### A target mean nearest-neighbour distance among crystals of space group P4/mmm that contain platinum

This workflow searches 8 crystals of space group P4/mmm that contain platinum for one whose mean nearest-neighbour distance equals 2.674 Å to within 0.010 Å, calculating candidates one after another with SevenNet-0 in SevenNet.

The following table lists the known mean atomic mass of each candidate.

\begin{tabular}{lr}
\hline
candidate & mean atomic mass (u) \\
\hline
Al2CuPt & 78.1 \\
CoPt & 127.0 \\
In2Pt8Te & 174.4 \\
Ga2Pt8Te & 166.2 \\
Al2Pt8Te & 158.4 \\
Mn6PtRuN2 & 65.4 \\
Zn2PdPt & 108.1 \\
Fe5CoNiPt & 74.0 \\
\hline
\end{tabular}

Earlier results for crystals of space group P4/mmm that contain platinum indicate that a higher mean atomic mass mostly goes with a larger mean nearest-neighbour distance, and the workflow uses this to choose among the candidates.

The search starts with In2Pt8Te, and the calculation gives 2.798 Å.

Since the result lies above the target, a crystal with a lower mean atomic mass is taken next: Ga2Pt8Te, at 166.2 u, which gives 2.758 Å.

From the last two points, a linear estimate suggests a mean atomic mass of roughly 149.0 u. The candidate nearest to this is Al2Pt8Te, with 158.4 u, and its result is 2.715 Å.

With the last result too high, CoPt is chosen next for its lower mean atomic mass of 127.0 u. Its calculation gives 2.667 Å.

Since the result lies within the tolerance around the target of 2.674 Å, this crystal is the one sought, and the search is complete.